Determining the share of Te replaced by Se that yields a target Debye temperature in ZnCd3Te3S (Amm2)

For ZnCd3Te3S (Amm2), the share of Te replaced by Se is to be found at which the Debye temperature equals 187.22 K within 2.00 K. To this end, a series of calculations is performed in VASP with PBEsol. Runs were possible at 0, 33.3, 66.7 and 100 % only, and the discussion below is confined to these settings.

A first run is made at 66.7 %, yielding 191.54 K. The value lies above the target. To establish the direction of the dependence, the calculation is repeated at 0 %, where the result is 174.70 K. The results at 0 % and 66.7 % lie on either side of the target. Accordingly, 33.3 % is calculated next, giving 181.27 K. No available setting reproduces the target of 187.22 K within the tolerance. The target lies between the results for the neighbouring settings 33.3 % and 66.7 %, yet neither is sufficiently close. The nearer of the two is 66.7 %, with 191.54 K, and a linear interpolation between the two results reaches the target at approximately 53 %.

All calculations discussed in this section are summarised below in chronological order.

| share replaced (%) | elastic Debye temperature (K) |
|---|---|
| 66.7 | 191.54 |
| 0 | 174.70 |
| 33.3 | 181.27 |